Problem: at which strain along [11-20] under uniaxial stress does the volume per atom of Te (P3_121) reach 33.68 Å³, within 0.03 Å³? We answer this with PBE+D3 calculations in CP2K. Calculations are available only at the following settings: -2, -1, 0, +1 and +2 %.

We begin at +1 % and obtain 33.98 Å³. Recall that stretching a crystal usually gives it more volume. The value so far being too high, the next run takes 0 %, and the result is 33.82 Å³. Fitting a straight line to the last two results puts the target at roughly -0.9 %. Running at -1 %, the nearest setting, gives 33.67 Å³. That value lies close enough to the target of 33.68 Å³, and the search stops after three runs.